## Searching crystals of three elements for a target mean nearest-neighbour distance

The question is which of 12 crystals of three elements has a mean nearest-neighbour distance of 2.1630 Å within 0.0300 Å. To answer it, we calculate the mean nearest-neighbour distance with PBEsol in VASP, taking the candidates one by one.

The mean atomic mass of each candidate is known beforehand and is listed below.

| candidate | structure | mean atomic mass (u) |
|---|---|---|
| Ba2Si3Ge | C222_1 | 71.92 |
| Si7GeSn2 | R3m | 50.66 |
| Ga4As3P | Pc | 66.83 |
| Co2ReGe | Heusler | 94.18 |
| InCuSe2 | P3m1 | 84.08 |
| Zn3SeS2 | R3m | 56.54 |
| VSb3N5 | Cm | 54.03 |
| Sc6FeTe2 | P-62m | 64.53 |
| Cd3SnTe4 | Pm-3m | 120.79 |
| Ca6GeO8 | Fm-3m | 29.41 |
| HfTiN2 | Cm | 63.59 |
| NiAgRu6 | P-6m2 | 96.62 |

Within crystals of three elements, earlier results show that a larger mean nearest-neighbour distance is mostly found together with a higher mean atomic mass, and we let this guide the choice.

1. The first candidate is Ba2Si3Ge, and the calculation gives a mean nearest-neighbour distance of 2.6840 Å.
2. As the last result is too high, we pick Ca6GeO8, whose mean atomic mass of 29.41 u is lower, and find 2.1715 Å.

With this result inside the tolerance, we have found the crystal we were looking for.